**Adjustment of biaxial strain in the (0001) plane to set the mean nearest-neighbour distance of CsKCl2 (R-3m)**

For CsKCl2 (R-3m), the biaxial strain in the (0001) plane is adjusted until the calculated mean nearest-neighbour distance lies within 0.0008 Å of 3.2662 Å. All runs use MS2 in GPAW. Only the settings -0.5, 0, +0.5 and +1 % can be computed.

Run 1: at -0.5 %, result 3.2553 Å. It is known that stretching a crystal usually moves its atoms apart. With the present value too low, the next run uses 0 % and gives 3.2606 Å. A straight line through the two most recent runs puts the target at roughly +0.53 %. The next run uses +0.5 %, the closest possible setting, and yields 3.2661 Å. The deviation from 3.2662 Å is within the tolerance. The search is complete after three runs.